At which strain along a shortest lattice vector under uniaxial stress does GaSe (single layer) have an electron affinity of 3.933 eV, within 0.007 eV? Calculations with PBE in VASP 6.6.1 provide the answer. We cannot choose the setting freely, because runs are possible only at -1, -0.5, 0, +0.5 and +1 %.

Our first run is at 0 %. It gives 4.003 eV. Too high, then. To learn which way to go, a second run is made at +0.5 %, and it gives 4.037 eV. The linear estimate from the last two runs is about −1.03 %. The nearest available setting is −1 %, and there the value is 3.935 eV. The result therefore meets the target of 3.933 eV within the tolerance, and we end the search.